Among 8 crystals that contain molybdenum, the aim is a density of 16.477 g/cm³ (tolerance 0.200 g/cm³). Candidates are calculated one by one using BLYP in Quantum ESPRESSO.

The following table gives the known mean atomic mass of every candidate.

```
candidate,structure,mean atomic mass (u)
WMoN2,P-6m2,77.0
AlRu2Mo,Heusler,81.3
MoB2,P6/mmm,39.2
W4Mo,C2/m,166.3
TiMoN2,Pmm2,43.0
TiMoN2,P6_3/mmc,43.0
NbMoN2,P6_3/mmc,54.2
TaMoN2,P6_3/mmc,76.2
```

Earlier results for crystals that contain molybdenum show that a higher mean atomic mass mostly goes with a higher density, which guides the choice of candidates.

We start with WMoN2, which gives 11.928 g/cm³. Too low: the next candidate needs a higher mean atomic mass. W4Mo, at 166.3 u, yields 16.596 g/cm³. The search concludes with this crystal, which matches the target.